Among 9 crystals that contain cobalt, we searched for one with a net spin moment per atom of 2.03 μB, within 0.08 μB, calculating one candidate at a time with SIESTA at the vdW-DF2 level. All calculations were carried out on structures that had been relaxed beforehand using PBE. The following table collects the densities of states near the Fermi level of the candidates, which are known from earlier calculations.

| candidate | structure | DOS within 0.2 eV of the Fermi level (states/eV per atom) |
|---|---|---|
| CrCoGe2 | P2_1 | 0.7 |
| Co6WMo | P-6m2 | 0.7 |
| CoRh | R-3m | 1.5 |
| Al3CoPtRu | P4mm | 0.3 |
| Fe3Co2Ni | P-3m1 | 1.2 |
| CoPd | P-3m1 | 0.9 |
| Fe3Co2Pt | P-3m1 | 1.1 |
| CoPd | R-3m | 1.1 |
| CoPtSi | P3m1 | 0.6 |

In earlier results for crystals that contain cobalt, crystals with a higher density of states near the Fermi level mostly had a larger net spin moment per atom as well, which guides the selection here.

A first calculation for Al3CoPtRu gives 0.05 μB. With the result below the target, we turned to Fe3Co2Ni, whose density of states near the Fermi level of 1.2 states/eV per atom is higher, and found 2.08 μB. With this result, the search has found the crystal it was looking for, after two runs.